Here we search for the biaxial strain in the (111) plane that brings the strain normal to the plane of FeSi (P2_13) to -0.927 %, to within 0.100 %. Each trial is a calculation with r2SCAN+rVV10 in VASP 6.6.1. Only -2, -1, +1 and +2 % are available as settings for the runs, and any answer must be chosen from among them.

A first run at +1 % gives us -0.507 %. Since the result so far is too high and since a crystal that is stretched in a plane usually gets thinner across it, the sensible next step is +2 %. Running it gives -0.987 %. This is close enough to -0.927 % to count as a match, so no further runs are needed. In total we made two runs. Between the runs, the value would pass through exactly -0.927 % at about +1.88 %, according to interpolation.